## Finding the biaxial strain in the (100) plane that gives HfSeS (P2/m) a target maximum zone-centre phonon frequency without LO shift

This search looks for the biaxial strain in the (100) plane that brings the maximum zone-centre phonon frequency without LO shift of HfSeS (P2/m) to 302.29 cm⁻¹, to within 0.40 cm⁻¹, using PBE+D3(BJ) calculations in GPAW. Runs are available only at the following settings: 0, +0.75, +1.5 and +2.25 %.

A first calculation at +1.5 % gives 304.81 cm⁻¹. With one result too high and no direction known, the next run goes to +0.75 %. It gives 307.72 cm⁻¹. The linear estimate from the last two runs is about +2.15 %. The run at +2.25 %, the closest available setting, gives 302.19 cm⁻¹. With this result inside the tolerance, the workflow finishes after three runs.